Screening films with (11-20) faces for surface energy

Given 14 films with (11-20) faces, we look for one whose surface energy equals 0.27 J/m² within 0.06 J/m², calculating candidates one by one with MACE-MPA-0 in MACE. The mean nearest-neighbour distance of each candidate is known from earlier calculations and is listed below.

```
candidate         crystal structure    film  mean nearest-neighbour distance (Å)
VN(11-20)                   WC type   5.4 Å                                1.939
MoSiC2(11-20)                  P3m1   9.3 Å                                1.890
AlInSbAs(11-20)                 R3m   7.9 Å                                2.660
MgZnO2(11-20)                 P-6m2   8.8 Å                                1.989
AlInP2(11-20)                   R3m   4.0 Å                                2.366
MgZn3O4(11-20)                 P3m1   6.5 Å                                1.933
LuYO3(11-20)                   P3m1   7.3 Å                                2.148
GaIn2P3(11-20)                 P3m1   4.1 Å                                2.416
EuAl2GaAs(11-20)               P3m1   4.2 Å                                2.670
Hf4BiAsP2(11-20)              P-6m2   9.3 Å                                2.585
Al2O3(11-20)                    R3m   7.6 Å                                1.802
CoCuSn2(11-20)                P-3m1   4.0 Å                                2.493
TaP(11-20)                  WC type  10.0 Å                                2.506
In3AsP2(11-20)                 P3m1  10.5 Å                                2.565
```

In earlier results for films with (11-20) faces, crystals with a larger mean nearest-neighbour distance mostly have a lower surface energy. This rule, which applies to films with (11-20) faces, directs the search.

The first run concerns MgZn3O4(11-20) and gives 1.03 J/m². The value exceeds the target, so the choice moves to a larger mean nearest-neighbour distance. AlInP2(11-20) (2.366 Å) gives 0.57 J/m². The line through the two most recent results reaches the target near a mean nearest-neighbour distance of 2.648 Å. We take AlInSbAs(11-20) (2.660 Å) and obtain 0.25 J/m². The search therefore ends with this crystal.